**Mean nearest-neighbour distance of Si7Ge (I-42m) as a function of biaxial strain in the (001) plane**

This search varies the biaxial strain in the (001) plane for Si7Ge (I-42m). The target is a mean nearest-neighbour distance of 2.370 Å, give or take 0.001 Å. The calculations use PBE in GPAW. The settings available for runs are -1.5, -1, -0.5 and 0 %, and no others.

First run: at -1.5 %, the value is 2.362 Å. The current value is too low. The next setting follows from physics, because stretching a crystal usually moves its atoms apart. We choose -0.5 %. It yields 2.372 Å.

The target lies between the results at -1.5 % and -0.5 %. The next run is at -1 %, between the two. It gives 2.367 Å. The target of 2.370 Å lies between the results for -1 % and -0.5 %. Neither result is within the tolerance. The closer one is -0.5 %, with 2.372 Å. A straight line between the two results reaches the target at about -0.70 %.